The aim is to find the biaxial strain in the (0001) plane at which the density of Al5GaP6 (P31m) equals 2.665 g/cm³, within a tolerance of 0.007 g/cm³. The calculations use PET-MAD-S 1.6 in UPET 0.3.1. The set of settings at which calculations were possible is limited to -1.6, -0.8, 0, +0.8 and +1.6 %.

The first calculation, at 0 %, gives 2.630 g/cm³.
The value obtained so far is too low. Since stretching a crystal usually lowers its density, the next run uses -0.8 %, which gives 2.664 g/cm³.
The result is therefore within the tolerance, and the search concludes.